This page records a search for the biaxial strain in the (100) plane that brings the effective hole mass of WMoSeS3 (Cm) to 0.673 mₑ (tolerance 0.006 mₑ), using PBE+D3(BJ) as implemented in VASP. The available settings are limited to -0.75, 0, +0.75 and +1.5 %.

The value obtained at 0 %, the starting point, is 0.745 mₑ.

A second run at +1.5 % is needed to find the direction, since the value so far is too high. It returns 0.676 mₑ.

This value meets the target within the tolerance, and the search is therefore complete.